The aim here is to find at which biaxial strain in the (001) plane the volume per atom of C (diamond) comes to 5.756 Å³, within 0.030 Å³. I answer this with PBEsol calculations in VASP. Calculations can be carried out only at the following settings: -3, -1.5, 0, +1.5 and +3 %.

I started the search at 0 %, which gave 5.624 Å³. The value obtained so far was too low. Since stretching a crystal usually gives it more volume, I chose +3 % as the next setting, which gave 5.920 Å³. From a linear estimate through the last two points, the target should lie at roughly +1.3 %. I chose +1.5 % as the nearest available setting, which gave 5.771 Å³. The result agrees with the target within the tolerance, and the search was complete after three runs.

The complete sequence of runs described above is listed in the following table.

| strain (%) | volume per atom (Å³) |
|---|---|
| 0 | 5.624 |
| 3 | 5.920 |
| 1.5 | 5.771 |